**Pressure as a control on the Poisson's ratio of KBr (rock salt)**

This search targets a Poisson's ratio of 0.363, within 0.006, for KBr (rock salt). The variable is the pressure, and PBEsol calculations in VASP supply each value. Runs are available at 0, 1.5, 3 and 6 GPa and at no other settings.

Starting at 3 GPa, we find 0.344.
This is too low, and a single run does not show which way to go, so a second run follows at 1.5 GPa. It gives 0.318.
The last step goes the wrong way, so the next run lies on the other side, at 6 GPa, and gives 0.375.
The neighbouring settings 3 GPa and 6 GPa give results on either side of 0.363, but neither falls within the tolerance. The closer of the two is 6 GPa, with 0.375. A straight line between the two results reaches the target at about 4.8 GPa.